This section follows a search for the biaxial strain in the (0001) plane at which the density of TiHgB2O6 (R-3) equals 5.584 g/cm³ within 0.006 g/cm³, using PBE in CP2K. It is worth keeping in mind that the runs are limited to a fixed set of settings, namely -1.5, -0.75, 0, +0.75 and +1.5 %.

Our first run is at -1.5 %. It gives 5.638 g/cm³. As stretching a crystal usually lowers its density, and the present value is too high, the search moves towards -0.75 %. With this setting we obtain 5.612 g/cm³. From a straight line through the two latest points, the target should lie near +0.06 %. The closest setting available, 0 %, yields 5.583 g/cm³. The result therefore meets the target of 5.584 g/cm³ within the tolerance, and we end the search.

The runs described above are listed in the next table in the order in which they were made.

| strain (%) | density (g/cm³) |
|---|---|
| -1.5 | 5.638 |
| -0.75 | 5.612 |
| 0 | 5.583 |